Among 10 crystals of space group I-42d, the task is to identify a crystal whose lattice parameter a equals 5.74 Å within 0.04 Å. Each candidate in turn is calculated with HISS in the unnamed plane-wave code.

The following table gives the mean atomic mass of each candidate, which is known beforehand.

| candidate | mean atomic mass (u) |
|---|---|
| CdGeP2 | 61.7 |
| SiPbP2 | 74.3 |
| SiSnP2 | 52.2 |
| InCuTe2 | 108.4 |
| GeS2 | 45.6 |
| ZnPbP2 | 83.6 |
| ScCuTe2 | 90.9 |
| YCuTe2 | 101.9 |
| SiO2 | 20.0 |
| CdSiP2 | 50.6 |

The choice was guided by a trend seen in earlier results for crystals of space group I-42d, namely that a higher mean atomic mass mostly comes with a larger lattice parameter a.

For YCuTe2, the first candidate, the lattice parameter a is 6.42 Å.

Since the result lies above the target, the next candidate should have a lower mean atomic mass. This is CdGeP2, with 61.7 u, and its calculation gives 5.73 Å.

This value meets the target within the tolerance, so this crystal is the one being looked for.